I have 11 crystals of space group P4/mmm to choose from, and I want one with a maximum zone-centre phonon frequency without LO shift of 272 cm⁻¹ within 50 cm⁻¹. I compute the maximum zone-centre phonon frequency without LO shift for one candidate at a time, with PET-OMAD-S in UPET 0.3.1.

The mean atomic mass of each candidate is already known and is listed below.

```
candidate   mean atomic mass (u)
Ge5As3                        73
Ta3Ge5                       113
Ag4BN2Cl                      63
Cu4BN2Cl                      41
La6MgAl                      111
TaNbW2                       160
Sr2ScVO6                      37
HfTaCN                        96
ZrTaAl2                       82
Sr6SeCN2                      64
CaHfAu2Sn4                   136
```

Among crystals of space group P4/mmm, earlier results show that a higher mean atomic mass mostly goes with a lower maximum zone-centre phonon frequency without LO shift. I let this guide which candidate to try. I started with Sr6SeCN2. Its maximum zone-centre phonon frequency without LO shift comes out as 488 cm⁻¹. The value is above the target. I therefore chose ZrTaAl2, with its higher mean atomic mass of 82 u, and got 307 cm⁻¹. With this result, I have found the crystal I was looking for, after two runs.